## Finding the pressure that gives CaSnO3 (R-3) a chosen lattice parameter a

We want to find the pressure at which CaSnO3 (R-3) has a lattice parameter a of 5.4529 Å, give or take 0.0050 Å. To get there we run PET-MAD-S 1.6 calculations in UPET. The settings we can run are 0, 3, 6, 9 and 12 GPa, and those are the only ones available to us.

The first run is at 9 GPa, and it gives 5.4276 Å. Here the physics tells us where to go: pressure usually shortens the lattice parameters. Our value is too low, so we step to 6 GPa and get 5.4501 Å. That meets the target: at 6 GPa the value is 5.4501 Å, close enough to 5.4529 Å. It took two runs in total.